## Matching a target mean nearest-neighbour distance within crystals that contain cadmium

From 15 crystals that contain cadmium, find one with a mean nearest-neighbour distance of 2.4497 Å, to within 0.0300 Å. Candidates are calculated singly with PBE in VASP. The table gives the known mean atomic mass of the candidates:

```
candidate      structure  mean atomic mass (u)
Zn3Cd3TeS5          P3m1                    68
Mg3Zn2CdTe6         P3m1                    90
CdS2                Pa-3                    59
In2CdTe2Se2         Ama2                   108
HfIn2CdO6          P-6m2                    62
HfCd2SiN4             Pc                    61
MgZnCd2Te4          Amm2                   103
In2CdSe4             I-4                    94
MgCd4Se5             R3m                    87
Mg2ZnCdSn4O12         Pm                    45
ZnCd4Se5             R3m                    91
Mg3Cd3Se5S          P3m1                    70
Mn2CdNi           P4/mmm                    70
Cd3CoAgPt3          P4mm                   136
ZnCdO2              R-3m                    52
```

Since earlier results for crystals that contain cadmium mostly pair a higher mean atomic mass with a larger mean nearest-neighbour distance, this trend directs the search.

Starting with CdS2, the result is 2.3028 Å.

Too low. Next is Mg3Cd3Se5S, chosen for its higher mean atomic mass of 70 u, and it gives 2.5927 Å.

That is too high, so a crystal with a lower mean atomic mass comes next: HfCd2SiN4, with a mean atomic mass of 61 u. It gives 1.9606 Å.

Next comes Zn3Cd3TeS5, whose mean atomic mass of 68 u is nearest to 68 u, where a straight line through the last two results reaches the target. It gives 2.4364 Å.

This is the crystal that was looked for, so the search ends here.